## Searching sheets that contain lead for a given ionisation energy

Out of 10 sheets that contain lead, we want the one with an ionisation energy of 7.21 eV, give or take 0.10 eV. Each candidate gets its own r2SCAN+rVV10 run in VASP. Structures first, then these numbers. The structures were relaxed with rev-vdW-DF2.

First, the band gap of each candidate. These come from earlier calculations.

| candidate | form | band gap (eV) |
|---|---|---|
| SnPbO2 | 2 layers | 1.59 |
| PbO | 4 layers | 2.14 |
| PbC2O4 | 2 layers | 3.23 |
| Sn2PbO3 | 2 layers | 1.65 |
| PbBi2Se4 | 2 layers | 0.71 |
| PbSb2Te4 | 2 layers | 0.52 |
| PbBr2 | 2 layers | 3.09 |
| PbBrF | 2 layers | 3.20 |
| GePbO2 | single layer | 2.70 |
| PbBi2Te4 | parallel, Te over a deeper Te | 0.80 |

For sheets that contain lead, a larger band gap mostly goes with a higher ionisation energy. That is what earlier results show. So it guides our choice.

For PbBi2Te4, the ionisation energy is 5.19 eV. That's our starting point. The value is too low, so we move to a larger band gap. We take GePbO2 (2.70 eV) and get 4.88 eV. The rule of thumb didn't hold for GePbO2. Its result is further from the target. The band gap alone doesn't decide it. We carry on. To bring the value up, we choose a crystal with a larger band gap, namely PbBrF (3.20 eV). The result is 7.41 eV. The value is too high, so we move to a smaller band gap. We take PbBr2 (3.09 eV) and get 7.26 eV. Good. This is the crystal we wanted.